Which of 13 crystals that contain nitrogen has an estimated Vickers hardness of 2.49 GPa, to within 0.50 GPa? To answer this, candidates are calculated one after another with PBE, using the unnamed plane-wave code. Earlier calculations give the following values of the bulk modulus for the candidates.

```json
[
  {"candidate": "Al2Ga3InN6 (Cm)", "bulk modulus (GPa)": 168.4},
  {"candidate": "GaN (wurtzite)", "bulk modulus (GPa)": 172.4},
  {"candidate": "AlIn5N6 (P31m)", "bulk modulus (GPa)": 132.3},
  {"candidate": "Al5InN6 (P31m)", "bulk modulus (GPa)": 180.0},
  {"candidate": "Ga5In3N8 (P3m1)", "bulk modulus (GPa)": 146.4},
  {"candidate": "In4P3N (P-43m)", "bulk modulus (GPa)": 69.0},
  {"candidate": "AlIn2N3 (Cm)", "bulk modulus (GPa)": 142.1},
  {"candidate": "Si3N4 (P6_3/m)", "bulk modulus (GPa)": 233.8},
  {"candidate": "GaAlN2 (P-4m2)", "bulk modulus (GPa)": 182.7},
  {"candidate": "Al2InN3 (Cmc2_1)", "bulk modulus (GPa)": 168.1},
  {"candidate": "GaAlN2 (Cm)", "bulk modulus (GPa)": 183.3},
  {"candidate": "Ga3In2N5 (C2)", "bulk modulus (GPa)": 149.1},
  {"candidate": "Ga2InAs2N (P3m1)", "bulk modulus (GPa)": 63.9}
]
```

Within crystals that contain nitrogen, earlier results suggest that the estimated Vickers hardness is mostly higher where the bulk modulus is higher. The candidates are chosen with this in mind. The search started from GaN, for which the calculated estimated Vickers hardness is 15.73 GPa. The last result is too high, so a crystal with a lower bulk modulus was taken next: Ga2InAs2N, with a bulk modulus of 63.9 GPa. It gave 2.37 GPa. This crystal meets the requirement, and the search is accordingly closed.